I looked for the share of Zr replaced by Hf that brings the lattice parameter a of ZrPtGe (half-Heusler) to 6.1340 Å, within 0.0010 Å, using PBEsol in VASP 6.6.1. Only 0, 25, 50 and 75 % are available as settings for the runs, so intermediate values can't be checked directly.

The first run, at 75 %, gives 6.1083 Å.
Since the first run used an extreme setting and its value was too low, the search can only move one way from there. The next run, with 25 %, gave 6.1251 Å.
That moved the right way but not far enough, so the next run is further on, at 0 %. It gives 6.1334 Å.
Good enough, as it's inside the tolerance, and the search ends there.

All of the runs mentioned so far are collected here, oldest first:

| share replaced (%) | a (Å) |
|---|---|
| 75 | 6.1083 |
| 25 | 6.1251 |
| 0 | 6.1334 |